### Selecting a crystal by band gap from crystals of three elements

Of 14 crystals of three elements, one is sought whose band gap comes to 2.6 eV, within 0.1 eV. Each candidate is calculated in turn with HSE06@PBE in GPAW. All structures come from an earlier relaxation with PBE. The table lists the known mean atomic mass of every candidate.

| candidate | structure | mean atomic mass (u) |
|---|---|---|
| YInTe3 | Cc | 117 |
| LiYS2 | R-3m | 40 |
| YGaN2 | P3m1 | 47 |
| KNaCl2 | R-3m | 33 |
| Nb3Ga3N8 | Pm | 43 |
| Zn7HgSe8 | Pm | 81 |
| Al4B3P7 | Cm | 26 |
| ZnPb2Cl6 | I4/mmm | 77 |
| NbAlO4 | Cmc2_1 | 31 |
| K2ReBr6 | Fm-3m | 83 |
| MgSn5O6 | P3m1 | 59 |
| Li3SI | R3 | 36 |
| CsK5S6 | Amm2 | 43 |
| Cd4PbSe5 | Imm2 | 105 |

Among crystals of three elements, a higher mean atomic mass has mostly gone with a smaller band gap in earlier results, and the search uses this as a guide.

The search starts with MgSn5O6, which gives 1.8 eV. The result is too low. A crystal with a lower mean atomic mass follows, CsK5S6 at 43 u, and gives 2.6 eV. This is the crystal that was looked for, and the search stops here.